### Setting the density of KLaO2 (R-3m) through the pressure

At which pressure does the density of KLaO2 (R-3m) come to 4.839 g/cm³, within 0.030 g/cm³? I answered this with calculations using AM05 in VASP 6.6.1. Only 0, 2.5, 5 and 7.5 GPa can be used as settings.

The first run, at 2.5 GPa, gives 4.901 g/cm³.

The value so far is too high. Since pressure raises the density, I moved to 0 GPa, which gave 4.729 g/cm³. No available setting meets the tolerance. The target of 4.839 g/cm³ lies between the results for 0 GPa and 2.5 GPa, which are neighbouring settings, but neither is close enough. The closer of the two is 2.5 GPa, with 4.901 g/cm³. A straight line between the two results reaches the target at about 1.6 GPa.